# Tuning the uniaxial stress of W7Mo (C2/m) by strain along [010] under uniaxial stress

The uniaxial stress of W7Mo (C2/m) should come to 3.45 GPa, within 0.60 GPa. I search over the strain along [010] under uniaxial stress, with EAM in LAMMPS 22 Jul 2025. My choice is limited to -1.6, -0.8, +0.8 and +1.6 %.

At +1.6 % the result is 6.24 GPa. I need to correct a value that is too high. Given that more stretching needs more tensile stress, the setting to try is -0.8 %. It yields -3.19 GPa. A linear estimate gives about +0.89 %. I take +0.8 %, the nearest setting, and get 3.13 GPa. This is within tolerance: 3.13 GPa at +0.8 %, after three runs.